# Which of the crystals that contain aluminium meets a set band gap

Which of 14 crystals that contain aluminium has a band gap of 4.09 eV, within 0.20 eV? To answer this, SCAN calculations in VASP 6.6.1 were run for one candidate at a time.

For reference, the candidates' formation energies from earlier calculations were as follows.

| candidate | formation energy (eV/atom) |
|---|---|
| SrAlSnH (P3m1) | -0.5357 |
| Al3AsPN (P3m1) | -0.6405 |
| LiAl2Rh (Heusler) | -0.8662 |
| La2ScAlO6 (R-3) | -3.8156 |
| ZrAl2PbO6 (P4/mmm) | -2.8652 |
| AlBPN (P3m1) | -0.9224 |
| AlTlBi2 (P4/mmm) | 0.2646 |
| SrZrAl2O6 (R32) | -3.3907 |
| Sc3Al3Ga2Ni (P-62m) | -0.7730 |
| AlGaO3 (R3m) | -2.7168 |
| NbAlRu (Amm2) | -0.4458 |
| AlN (P6_3/mmc) | -1.6029 |
| AlIn3N4 (P3m1) | -0.4015 |
| Al3SbAs2 (P3m1) | -0.4299 |

The search drew on earlier results for crystals that contain aluminium, in which a higher formation energy mostly coincided with a smaller band gap.

For NbAlRu, the first candidate, the result was 0.00 eV. Since the value fell short of the target, ZrAl2PbO6 was chosen for its lower formation energy of -2.8652 eV/atom. Its result was 2.16 eV. The result lay below the target. The next candidate, La2ScAlO6, had a lower formation energy (-3.8156 eV/atom) and gave 4.99 eV. The last two results, joined by a straight line, pointed to a formation energy of about -3.5134 eV/atom. Among the remaining crystals, SrZrAl2O6 was closest at -3.3907 eV/atom, giving 3.96 eV. The match was found here, after four runs.